This section seeks, among 11 crystals that contain silver, one whose effective electron mass is 0.13 mₑ within 0.01 mₑ. Each candidate is calculated in turn with r2SCAN in VASP. Earlier calculations give the band gap of each candidate, as listed below.

\begin{tabular}{lrr}
\hline
candidate & structure & band gap (eV) \\
\hline
ZnAgAsO4 & I-4 & 1.387 \\
Na6AgAuO2 & Fm-3m & 1.010 \\
Rb2AgSbBr6 & Fm-3m & 1.068 \\
NaAl2Ag3B2S8 & C2 & 2.645 \\
SrAgSF & P4/nmm & 1.691 \\
Cs3RbAg2Bi2F12 & P-4m2 & 3.050 \\
Ag2PbO2 & C2/c & 1.546 \\
TaNbAg2O6 & R32 & 1.815 \\
Ag2GePbSe4 & Ama2 & 1.173 \\
TlAgTe & Cmcm & 0.708 \\
GaAgO2 & P6\_3/mmc & 1.114 \\
\hline
\end{tabular}

The choice of the next candidate draws on earlier results for crystals that contain silver: there, a larger band gap mostly accompanies a larger effective electron mass. For SrAgSF, the first candidate, the effective electron mass comes out as 0.38 mₑ. The result is too high, so the next candidate should have a smaller band gap: TlAgTe, at 0.708 eV, which gives 0.13 mₑ. Since the result is close enough to the target of 0.13 mₑ, this is the crystal sought, found after two runs.